## Pressure required for a chosen volume per atom in TiPbSO2 (P4mm)

Target: a volume per atom of 17.2 Å³ for TiPbSO2 (P4mm), to within 0.2 Å³, by varying the pressure. Calculations were done with PBE in Quantum ESPRESSO 7.5. The settings open to us are limited to 0, 5, 10 and 20 GPa.

The run at 20 GPa comes out at 14.0 Å³. At this stage the value is too low. Given that pressure lowers the volume per atom, the next setting is 5 GPa, at 16.2 Å³. Drawing a straight line through the last two results suggests about -1.8 GPa. The nearest setting we can use is 0 GPa, giving 17.1 Å³. Close enough to 17.2 Å³, so the search is complete.